### Matching a wanted minimum direct gap with one of the crystals that contain molybdenum

To find which of 14 crystals that contain molybdenum has a minimum direct gap of 3.3 eV, within 0.1 eV, we run PBE calculations in PySCF on one candidate at a time. Before these calculations, the structures had been relaxed with a different method, PBE+D3(BJ). This table lists the known mean atomic mass of each candidate.

```
candidate,structure,mean atomic mass (u)
MoSe2,R3m,84.63
WMo2S6,Cm,63.12
W2Mo2Se5S3,P3m1,87.55
WMoS4,Pm,68.01
WMo3Se4S4,Pm,76.32
MoS2,P6_3/mmc,53.36
WMoS4,P-6m2,68.01
WMoO4,P-6m2,57.30
Mo2TeSe3,P3m1,92.74
MoSe2,P6_3/mmc,84.63
Mo4Se7S,Pm,80.72
WMoTe4,P-6m2,131.70
ZrMoTeO8,P3m1,40.25
WMoSe4,P-6m2,99.28
```

Earlier results for crystals that contain molybdenum show that those with a higher mean atomic mass mostly have a smaller minimum direct gap. We use this to guide the choice.

First comes MoSe2 (R3m): 1.5 eV. Since the value is too low, the next candidate has a lower mean atomic mass: ZrMoTeO8 with 40.25 u, giving 3.2 eV. This crystal meets the target within the tolerance, and the search ends after two runs.